# Picking out a crystal of wanted maximum zone-centre phonon frequency without LO shift from crystals that contain germanium

Using VASP with PBEsol, we calculate the maximum zone-centre phonon frequency without LO shift of 10 crystals that contain germanium one at a time, until one reaches 322.9 cm⁻¹ within 30.0 cm⁻¹.

Below, each candidate is listed with its mean nearest-neighbour distance from earlier calculations.

| candidate | structure | mean nearest-neighbour distance (Å) |
|---|---|---|
| InCo2Ge | Heusler | 2.5853 |
| GeSnTeS | P4/mmm | 2.9003 |
| SiGeSn2O8 | P2/m | 1.8829 |
| HfGe3O8 | Cmmm | 1.9154 |
| Li2GeO3 | Cmc2_1 | 1.8090 |
| Si9Ge | R3m | 2.3556 |
| Y2SiGeO7 | Cm | 1.7833 |
| SiGe3O8 | C2/m | 1.8273 |
| Ti3MoGe2 | P-3m1 | 2.5979 |
| Na2HgGeO4 | Pmm2 | 2.0952 |

The choice is guided by earlier results for crystals that contain germanium: where the mean nearest-neighbour distance is larger, the maximum zone-centre phonon frequency without LO shift is mostly lower.

First up is SiGeSn2O8: 837.4 cm⁻¹.

Too high. Moving to a larger mean nearest-neighbour distance, we try Ti3MoGe2 (2.5979 Å) and get 306.2 cm⁻¹.

The search is therefore over: this crystal meets 322.9 cm⁻¹.